The aim is to find the pressure at which the density of GaBSbN (P3m1) reaches 5.991 g/cm³, within 0.020 g/cm³. Calculations with rev-vdW-DF2 in VASP 6.6.1 are used to answer this. Runs can be performed at 0, 1.5, 3 and 4.5 GPa, and at no settings in between.

Starting from 1.5 GPa, the first result is 5.882 g/cm³.
At this point the result is too low. It is known that pressure raises the density. This points the search toward 3 GPa, where the value is 5.984 g/cm³.
This is within the tolerance of the target, so the search ends here.